We seek the isotropic strain at which CdTe (rock salt) has a pressure of 2.3 GPa, to within 0.2 GPa. The pressure is calculated with PBE using the unnamed plane-wave code. Consider only -2.95, -2.3, -1.43 and -0.2 %, since runs at any other setting are not possible here.

Start with -2.3 %. The result is 3.8 GPa. With the value too high, the next setting is chosen on the side indicated by the fact that compressing the lattice raises the pressure. This is -1.43 %, and the result is 2.2 GPa. This lies within the tolerance, and the search ends.